# Screening of crystals that contain lead for a target formation energy

Among 14 crystals that contain lead, a crystal with a formation energy of -2.590 eV/atom within 0.100 eV/atom is sought. The formation energy is calculated for one candidate at a time, with SevenNet-0 in SevenNet.

Listed below is the volume per atom of every candidate, as known from earlier calculations.

\begin{tabular}{lrr}
\hline
candidate & structure & volume per atom (Å³) \\
\hline
HfAl2PbO6 & R32 & 10.656 \\
BaTi2PbO6 & Fm-3m & 12.824 \\
Ca2PbO4 & Pbam & 14.310 \\
Ba6Sr6Pb4S3O & Fmm2 & 36.373 \\
SrPb3 & Cu3Au type & 32.016 \\
YPb2 & Cmce & 29.675 \\
SiPb2N4 & Cc & 14.153 \\
Hf3Fe3GePb2 & P-6 & 18.015 \\
CaHf2PbO6 & Amm2 & 13.915 \\
Y2Pb2O7 & Fd-3m & 14.351 \\
RuSnPb2O6 & P4/mmm & 13.460 \\
PbZrO3 & cubic perovskite & 14.910 \\
HfPbO3 & P4mm & 14.555 \\
Pb3SeS2 & I4/mmm & 28.100 \\
\hline
\end{tabular}

Among crystals that contain lead, a larger volume per atom has mostly gone with a higher formation energy in earlier results. The choice of candidate is guided by this.

A value of -2.189 eV/atom is calculated for the first candidate, Ca2PbO4. A smaller volume per atom is sought because the last value is too high. The candidate HfAl2PbO6 (10.656 Å³) is taken and gives -2.584 eV/atom. This result is close enough to -2.590 eV/atom, and the crystal is taken as the one sought. In total, two runs were made.